I looked for the biaxial strain in the (001) plane at which the minimum direct gap of AgCl (rock salt) reaches 3.08 eV, within 0.01 eV, by calculating it with LDA in Quantum ESPRESSO 7.5. Only -1, 0, +1 and +2 % can be used as settings.

A first run at 0 % results in 3.15 eV.

The value is too high. Since one run alone does not indicate the direction, I tried +1 % next and obtained 3.13 eV.

That moved the result toward the target without reaching it, so the next run was further along, at +2 %. It yields 3.08 eV.

The value is within the tolerance, so the search was complete after three runs.

For reference, all of these runs are collected in the following table in the order I made them.

| strain (%) | minimum direct gap (eV) |
|---|---|
| 0 | 3.15 |
| 1 | 3.13 |
| 2 | 3.08 |